Searching bismuth-doped crystals that contain tin for a chosen substitution energy

Here the question is which of 9 bismuth-doped crystals that contain tin reaches a substitution energy of 0.872 eV, within 0.060 eV. The candidates are calculated with PBEsol in GPAW, one at a time.

We begin with what is already known. Earlier calculations provide the change in volume per atom for every candidate, and these values are collected here.

| candidate | crystal structure | defect | change in volume (%) |
|---|---|---|---|
| Sn3TeSe2 | P-3m1 | Bi-doped, cell of 24 atoms | -0.2 |
| Si2GeSn | R3m | Bi-doped, cell of 28 atoms | 0.7 |
| Cd2SnO4 | Pbam | Bi-doped, cell of 28 atoms | 2.3 |
| ScAuSn | half-Heusler | Bi-doped, cell of 24 atoms | 1.1 |
| Si5Sn | I-4m2 | Bi-doped, cell of 30 atoms | 0.4 |
| Ge3Sn3N8 | R-3m | Bi-doped, cell of 28 atoms | 2.5 |
| SnC | zinc blende | Bi-doped, cell of 32 atoms | 1.6 |
| SnGeSiC | R3m | Bi-doped, cell of 28 atoms | 1.9 |
| Si2Sn | I-4m2 | Bi-doped, cell of 30 atoms | 0.7 |

Earlier results for bismuth-doped crystals that contain tin show that those with a larger change in volume per atom mostly have a higher substitution energy, and this guides the choice of candidates.

First we calculate Bi-doped SnGeSiC and obtain 1.452 eV.

Too high. Bi-doped ScAuSn, with a smaller change in volume per atom of 1.1 %, comes next. It yields 0.905 eV.

Since the result lies within the tolerance of the target, this is the crystal we were searching for.